A crystal with the target effective hole mass among crystals that contain gallium

Which of 10 crystals that contain gallium has an effective hole mass of 0.220 mₑ, within 0.007 mₑ? To answer this, I calculated the effective hole mass of one candidate after another with PBE+D3 in SIESTA 5.4.2. All calculations used structures that had previously been relaxed with PBE+D3(BJ).

Each candidate's minimum direct gap was already available from earlier calculations. I list them here.

```
candidate    structure  minimum direct gap (eV)
Ga3In3Se4S2         Cm                    0.651
GaInSeS           P3m1                    0.724
Ga8Te3Se3S2         Pm                    0.590
Ga5InSe4S2          Cm                    0.911
GaIn3Se4            Cm                    0.358
Ga8Se7S           P3m1                    0.896
Ga3InSe4          P3m1                    0.590
Ga6SeS5             Cm                    1.373
GaIn5Se6            Cm                    0.354
GaIn3S4             Cm                    0.899
```

I picked the next candidate using a trend seen in earlier results for crystals that contain gallium, where those with a larger minimum direct gap mostly also have a larger effective hole mass.

The effective hole mass of Ga6SeS5, the first candidate, is 0.358 mₑ.

Because this is too high, I picked Ga8Se7S next, with a smaller minimum direct gap (0.896 eV). The calculation yields 0.237 mₑ.

Since the result exceeds the target, the next candidate has a smaller minimum direct gap. I took GaInSeS (0.724 eV) and obtained 0.244 mₑ.

Contrary to expectation, GaInSeS ends up further from the target, a reminder that the minimum direct gap is not all that counts. I continued from this point. To bring the result down, I turned to Ga8Te3Se3S2, which has a smaller minimum direct gap of 0.590 eV. Its result is 0.224 mₑ.

The search therefore ends here, with this crystal as the one sought.